The volume per atom of AlInAs2 (P-4m2) and the biaxial strain in the (001) plane needed to hit the target

To see where the volume per atom of AlInAs2 (P-4m2) comes to 25.4 Å³ within 0.1 Å³, I varied the biaxial strain in the (001) plane and calculated each case with PET-MAD-S 1.6+D3(BJ) in UPET. I can't choose the setting freely. The runs can be done at -2.4, -1.2, 0, +1.2 and +2.4 % and at no other values.

I started at −1.2 % and got 24.9 Å³.

The last result was too low, and since stretching a crystal usually gives it more volume, 0 % was the sensible next setting. That run gave 25.1 Å³.

The direction was right but the step too small, so the next run was at +2.4 %, which gave 25.6 Å³.

From a linear estimate based on the last two results, the target should lie near +1.4 %. I ran the closest available setting, +1.2 %, and got 25.4 Å³.

That meets the target: at +1.2 % the value is 25.4 Å³. It took four runs in all.